Here I determine, with PBE calculations in GPAW 26.7.0, the biaxial strain in the (001) plane at which Bi3SbPClO4 (Cm) has a minimum direct gap of 1.07 eV within 0.01 eV. My calculations cover -1.2, 0, +1.2 and +2.4 % and nothing else.

The first run, at 0 %, gives 1.01 eV.

This is below the target, and one run does not show which way to move. A second run at +1.2 % gives 1.06 eV. With this, the search is done. The result is within the tolerance, and it took two runs.